Candidate by candidate, HSE06 calculations in the unnamed plane-wave code test 8 crystals that contain sulfur for a minimum direct gap within 0.10 eV of 1.82 eV. The table below shows the formation energy of every candidate, taken from earlier calculations.

| candidate | structure | formation energy (eV/atom) |
|---|---|---|
| Cu2GeSe2S | Cmc2_1 | -0.364 |
| GaInAg2S4 | I-4 | -0.604 |
| Cd6SeS5 | P-62m | -0.601 |
| ZnAu2SiSe2S2 | C2 | -0.369 |
| LiGaSeS | I2_12_12_1 | -1.100 |
| AlTlCu2SeS3 | P1 | -0.620 |
| LiAl2AgS4 | I-4 | -1.171 |
| MgHgS2 | P3m1 | -0.903 |

For crystals that contain sulfur, earlier results link the two properties in opposite directions: where the formation energy is higher, the minimum direct gap is mostly smaller. That pattern steers the search.

The search starts with AlTlCu2SeS3. Its minimum direct gap is 1.18 eV.

Too low. We turn to MgHgS2, whose formation energy is lower at -0.903 eV/atom, and obtain 1.73 eV.

This is the crystal the search is after, found after two runs.